**Which of the crystals of space group I4/mmm has the wanted minimum direct gap**

Question: which of 15 crystals of space group I4/mmm has a minimum direct gap of 4.42 eV, within 0.10 eV? The minimum direct gap is calculated with SCAN in VASP, one candidate at a time. The volume per atom of each candidate is known from earlier calculations. The table lists them.

```
candidate,volume per atom (Å³)
BaTa2Bi2O9,13.62
Sr3Hf2O7,14.48
Ca2GeO4,11.71
Bi2SeO2,18.56
CaC2,15.92
Ta2PbBi2O9,13.41
Ba2TiO4,15.39
Ba3In2O6,17.31
BaO2,16.51
Sb2SeO2,16.80
Ta2O5,18.68
Sr2SnO4,14.84
Sr2HfO4,15.04
Ba2SnO4,16.39
Ba2HfO4,16.61
```

For crystals of space group I4/mmm, earlier results indicate that the minimum direct gap is mostly smaller where the volume per atom is larger. The search uses this to decide which candidate to try.

The search starts with Ta2O5. The result is 2.05 eV. That is too low. So the next candidate has a smaller volume per atom: Sr3Hf2O7, with 14.48 Å³. It gives 4.42 eV. Result: Sr3Hf2O7, with 4.42 eV. This meets the target.